Finding the pressure that gives RuS2 (Pa-3) a target mean nearest-neighbour distance

We look for the pressure at which RuS2 (Pa-3) has a mean nearest-neighbour distance of 2.2437 Å, within 0.0020 Å, and run PBEsol calculations in SIESTA to find it. A run is possible at 0, 3, 6 and 9 GPa, and at no setting in between or beyond.

A first run at 0 GPa returns 2.2566 Å.

The value so far is too high. Since pressure usually brings the atoms closer together, the search moves to 3 GPa, which gives 2.2445 Å.

The search stops at 3 GPa, where the value of 2.2445 Å meets the target of 2.2437 Å.